**Determination of the biaxial strain in the (001) plane that yields a prescribed minimum direct gap in GaAlAs2 (P-4m2)**

A sequence of runs with PBE+SOC in GPAW 26.7.0 is carried out to identify the biaxial strain in the (001) plane at which the minimum direct gap of GaAlAs2 (P-4m2) equals 1.165 eV within 0.010 eV. The calculations were carried out on structures that had already been relaxed with PBEsol. The settings considered here are restricted to -4.5, -3, -1.5 and 0 %.

An initial run is made at 0 % and results in 1.065 eV. The first calculation used the setting at one end of the range and gave a value below the target. The search was accordingly restricted to the remaining side, where -1.5 % yielded 1.134 eV. The last step went in the right direction but not far enough, so -4.5 % is tried next. It gives 1.227 eV. A linear estimate from the last two runs places the target near -2.5 %. The closest setting available is -3 %, and it yields 1.188 eV. The results for -3 % and -1.5 % lie on either side of 1.165 eV, and no other settings are available between them. Since both miss the tolerance, the search is concluded without success. The closer result, 1.188 eV, belongs to -3 %, and a linear estimate places the target near -2.4 %.